Among 12 crystals that contain zirconium, we look for one with a formation energy of -0.5711 eV/atom, to within 0.1000 eV/atom. Candidates are calculated one after another with PBE in VASP. Previous calculations supply the volume per atom for all candidates. They are collected in the following table.

```
candidate    structure  volume per atom (Å³)
ZrTa3Si2Ge2       Fmmm                16.978
ZrTiSi2           Pmmn                16.709
Zr3Hf2S10       I4/mmm                20.285
ZrHf2MoO8         Amm2                10.953
ZrTa3C4           R-3m                11.628
Sr4ZrTi3O12      Im-3m                12.812
BaZrSi2Ge2        Imm2                22.693
Zr2NiP          P2_1/m                16.814
ZrNb            P2_1/m                20.430
ZrTiO4        P2_12_12                11.625
Zr3Hf2N5        I4/mmm                11.946
ZrTi3Si4            Cc                15.679
```

For crystals that contain zirconium, earlier results link volume per atom and formation energy: where the volume per atom is larger, the formation energy is mostly higher. This trend guides the choice.

The calculation for Sr4ZrTi3O12, the first candidate, gives -3.1787 eV/atom. Below the target: the next choice is BaZrSi2Ge2, with a larger volume per atom of 22.693 Å³, giving -0.3090 eV/atom. From a straight line through the two latest results, the target lies at a volume per atom of roughly 21.791 Å³. We take ZrNb, with 20.430 Å³, and obtain 0.0727 eV/atom. The result for ZrNb moved away from the target, against the rule of thumb. So the volume per atom is not all that counts, and the search goes on. Since we are above the target, the next candidate should have a smaller volume per atom. We choose ZrTa3Si2Ge2, whose volume per atom is 16.978 Å³, and get -0.2305 eV/atom. The value exceeds the target. A crystal with a smaller volume per atom is next, ZrTi3Si4 with 15.679 Å³, and it gives -0.7917 eV/atom. Joining the last two results by a straight line gives a volume per atom of about 16.190 Å³. Among those left, ZrTiSi2, at 16.709 Å³, is nearest. Its result is -0.5627 eV/atom. The match is within the tolerance, so the search over crystals is complete.